We sought the share of La replaced by Y at which the volume per atom of LaAlO3 (cubic perovskite) reaches 10.985 Å³, within 0.040 Å³, using PBE calculations in Quantum ESPRESSO. Only the settings 0, 25, 50, 75 and 100 % are accessible in the present set of runs.

Starting from 25 %, we obtain 10.909 Å³. To establish a direction after this too-low value, we calculated at 75 %, obtaining 10.485 Å³.

That step moved away from the target. Reversing direction to 0 % yields 11.122 Å³. The search ended without a match. Although the target of 10.985 Å³ falls between the results for 0 % and 25 %, which are adjacent settings, both lie outside the tolerance. Of the two, 25 % comes closest (10.909 Å³). A straight line between them reaches the target at roughly 16 %.